**Formation energy among crystals of three elements**

Among 9 crystals of three elements, one is sought whose formation energy equals -1.6405 eV/atom to within 0.0800 eV/atom. Candidates are calculated in turn with SevenNet-l3i5+D3(BJ), using SevenNet 0.13.0. For each of the candidates, the mean nearest-neighbour distance is already known from previous calculations and is shown below.

| candidate | structure | mean nearest-neighbour distance (Å) |
|---|---|---|
| Li2CO3 | C2/c | 1.4965 |
| CuBiCl4 | C2/m | 2.6255 |
| LiNbO3 | R-3c | 1.9747 |
| GaInSe2 | P6_3mc | 2.5610 |
| LuScO3 | R3m | 2.0854 |
| LiHF2 | R-3m | 1.3653 |
| Na2MgPb | P6_3/mmc | 3.0898 |
| CdCO3 | R-3c | 1.5018 |
| Sn2Se3S | P3m1 | 2.6840 |

Within crystals of three elements, earlier calculations show that a higher formation energy mostly accompanies a larger mean nearest-neighbour distance. Candidates are chosen with this in mind. LiHF2 is calculated first and gives -2.3773 eV/atom. A larger mean nearest-neighbour distance is called for, as the last value was too low. For CdCO3, with a mean nearest-neighbour distance of 1.5018 Å, the calculation gives -1.3936 eV/atom. A straight line through the preceding two results points to a mean nearest-neighbour distance of about 1.4675 Å. The candidate nearest this value is Li2CO3 (1.4965 Å), for which -1.9564 eV/atom is obtained. The search is concluded with a negative result. According to the results so far and the rule applied, the mean nearest-neighbour distance of the sought crystal ought to lie in the interval from 1.4965 Å to 1.5018 Å. Every untried candidate lies outside it. The closest value recorded is -1.3936 eV/atom, for CdCO3.